Target: a band gap of 1.17 eV for PtO2 (P6_3mc), within 0.02 eV. To get there, the number of layers is changed and each run is calculated in SIESTA with LDA. All calculations start from structures relaxed with PBE+D3(BJ). We can set up runs at 1, 2, 3 and 5 layers and at no other setting.

Starting at 1 layer, the calculation gives 1.59 eV. With the first run at the end of the range and the result too high, the search can only go one way. 2 layers comes next and gives 1.39 eV. Continuing past the last setting, 3 layers is tried and yields 1.29 eV. The step helped but fell short. Next is 5 layers, with 1.17 eV. This meets the target of 1.17 eV. Search ends.